The mean nearest-neighbour distance of AlGa5N6 (Cm) is to reach 1.937 Å within 0.001 Å. The pressure needed is found by calculations with PBE in VASP 6.6.1. Of all settings, only 0, 2.5, 5 and 7.5 GPa can be used for runs.

At 0 GPa the value is 1.945 Å. It is known that pressure usually brings the atoms closer together. With the value too high, this favours 2.5 GPa, which gives 1.936 Å. That matches 1.937 Å within tolerance, and the search stops here, after two runs.